Matching a wanted density of states near the Fermi level among crystals of space group P6/mmm

Among 12 crystals of space group P6/mmm, one is sought whose density of states near the Fermi level is 0.99 states/eV per atom, within 0.03 states/eV per atom. Each candidate is calculated in turn, using PBE in GPAW 26.7.0. Before these calculations, the structures were relaxed with PBEsol. The mean atomic mass is already known for all candidates. It is given in the table below.

| candidate | mean atomic mass (u) |
|---|---|
| LuNi5 | 78 |
| NbB2 | 38 |
| LaIr5 | 183 |
| TiP2 | 37 |
| LaRu3Si2 | 83 |
| YNi5 | 64 |
| LiC6 | 11 |
| LaAl3Ag2 | 73 |
| Hf4Al3 | 114 |
| HfBe5 | 37 |
| Li4CuAsF3 | 25 |
| LaIn3Si2 | 90 |

Earlier results for crystals of space group P6/mmm show that those with a higher mean atomic mass mostly have a higher density of states near the Fermi level. This guides the choice.

The search begins with LuNi5, which gives 1.09 states/eV per atom. Since this is too high, YNi5 is chosen next. Its mean atomic mass, 64 u, is lower. It gives 0.98 states/eV per atom. The value is close enough to 0.99 states/eV per atom. This crystal is therefore the answer.